# Search for a wanted minimum direct gap among crystals of three elements

Out of 10 crystals of three elements, one with a minimum direct gap of 0.8 eV is wanted, within 0.2 eV. The minimum direct gap of each candidate is calculated separately, with mBJ in VASP 6.6.1. The crystal structures had been relaxed with PBEsol before these calculations were run. The table below lists the mean atomic mass of each candidate, which is already known.

| candidate | structure | mean atomic mass (u) |
|---|---|---|
| GaInN2 | R3m | 53 |
| Al2SiO5 | Cmcm | 20 |
| MgSiO3 | C2/m | 20 |
| Ag3AuS2 | Ibam | 97 |
| NaFeSe2 | P4_12_12 | 59 |
| InBN2 | P3m1 | 38 |
| AlInP2 | Cm | 51 |
| NaAg3S2 | Ibam | 68 |
| Y3AlO6 | R3 | 39 |
| Ga2Cd3O6 | R3m | 52 |

In earlier results for crystals of three elements, the mean atomic mass and the minimum direct gap mostly move in opposite directions, so that a higher mean atomic mass tends to mean a smaller minimum direct gap. The candidates are picked with this in mind.

The first candidate is MgSiO3, and its minimum direct gap comes out at 6.4 eV. The result is above the target. We therefore move to a crystal with a higher mean atomic mass, namely NaAg3S2 (68 u), which gives 2.2 eV. This is too high, so the next candidate has a higher mean atomic mass: Ag3AuS2, whose mean atomic mass is 97 u. It gives 0.8 eV. This crystal meets the requirement, and the search ends here.